We searched for the share of S replaced by Se that brings the lattice parameter a of LuS (rock salt) to 5.540 Å within 0.010 Å, calculating each setting with SOGGA in VASP. The available runs are restricted to 0, 25, 50, 75 and 100 %, and intermediate settings were not computed.

At 50 %, the starting point, the result is 5.422 Å.

The value is below the target, but a single run gives no direction, so we tried 0 % next and obtained 5.295 Å.

The last two runs, joined by a straight line, suggest roughly 96 %, and the nearest setting we could use, 100 %, yields 5.539 Å.

The result falls within the tolerance, so no further runs are needed. In total the search took three runs.